### Target density within a group of crystals that contain tellurium

Search over 9 crystals that contain tellurium for a density of 5.911 g/cm³, within 0.090 g/cm³. Method: PBEsol. Program: SIESTA. One candidate per run. The table lists the mean atomic mass of all candidates, known beforehand.

| candidate | structure | mean atomic mass (u) |
|---|---|---|
| MgZnCdHgTe4 | Aem2 | 114.14 |
| AlGaHgTe4 | I-4 | 115.38 |
| Mg2TeSe | P-6m2 | 63.80 |
| LiGaTe2 | R-3m | 82.97 |
| HgZnTe2 | P3m1 | 130.29 |
| ZnPbTeS | R3m | 108.06 |
| ZnCd2Te3 | P3m1 | 112.17 |
| NbAu3Te3Se | R3m | 143.20 |
| HgSnTeSe | Pmm2 | 131.47 |

Among crystals that contain tellurium, those with a higher mean atomic mass mostly have a higher density. The search uses this.

NbAu3Te3Se is calculated first. It gives 7.971 g/cm³. Too high, so the search moves to a lower mean atomic mass. LiGaTe2 has 82.97 u and gives 5.710 g/cm³. The result is below the target. ZnPbTeS has a higher mean atomic mass (108.06 u) and is tried next. It gives 6.041 g/cm³. No match found. Going by the results so far and the search rule, the wanted crystal should have a mean atomic mass from 82.97 u to 108.06 u. No untried candidate has a mean atomic mass in this range. The closest result was 6.041 g/cm³, for ZnPbTeS.